The strain along [100] under uniaxial stress required for a chosen mean nearest-neighbour distance in SnPb3Se2S2 (Pmmm)

At which strain along [100] under uniaxial stress does the mean nearest-neighbour distance of SnPb3Se2S2 (Pmmm) come to 3.046 Å, to within 0.001 Å? We answer this question with revPBE calculations in the unnamed code. Only the settings -3, -2, -1 and 0 % may be used for runs. Intermediate values are not accessible.

Starting at 0 %, we obtain 3.051 Å. We know from physics that stretching a crystal usually moves its atoms apart. With the present value too high, the appropriate next setting is -2 %, and the calculation there gives 3.041 Å. From a linear estimate based on the last two runs, the target should be reached at about -1.0 %. The run at -1 %, the nearest possible setting, gives 3.046 Å. This lies within the tolerance of the target, and the search ends here after three runs.